At which pressure does the density of ReMoS4 (R3m) come to 7.006 g/cm³, within 0.020 g/cm³? I tried to answer this with vdW-DF-cx calculations in SIESTA. Only the following settings could be computed: 0, 1.5, 3 and 4.5 GPa.

At 0 GPa, the result is 6.565 g/cm³. So far the value was too low. It is well established that pressure raises the density, so the next setting to try was 3 GPa, and it gave 6.889 g/cm³.

Fitting a straight line to the last two runs points to about 4.1 GPa. The nearest setting, 4.5 GPa, gives 7.019 g/cm³. That result lies within the tolerance, so three runs were all it took.